**Search over strain along [100] under uniaxial stress for a chosen density of LaLu2YO6 (Pm)**

Question: at which strain along [100] under uniaxial stress does the density of LaLu2YO6 (Pm) reach 8.29 g/cm³, within 0.01 g/cm³? I answer it with PBEsol calculations in VASP 6.6.1. The settings available to me are -2, -1, 0, +1 and +2 %, and no others.

Starting point: 0 %, giving 8.21 g/cm³. The value so far is too low. Since stretching a crystal usually lowers its density, I moved to -1 %, which gives 8.25 g/cm³. Drawing a straight line through the last two results, I expect the target near -2.0 %. I run the closest setting, -2 %, and get 8.29 g/cm³. The result matches the target of 8.29 g/cm³ closely enough, so I end the search.